The aim is to find the pressure at which the volume per atom of AlGaAu6F12 (R-3m) equals 13.197 Å³ to within 0.100 Å³. I use PBEsol calculations carried out with VASP 6.6.1. Only the settings 0, 5, 10 and 20 GPa could be computed, so the answer has to be chosen from among them.

I start at 10 GPa and obtain 12.677 Å³.

At this point my result was too low. It is known that pressure lowers the volume per atom, so the next setting I chose was 5 GPa, and it yielded 13.213 Å³.

The result agrees with 13.197 Å³ within the tolerance, which concluded the search. In total I made two runs.

An interpolation between the runs places exactly 13.197 Å³ near 5.15 GPa.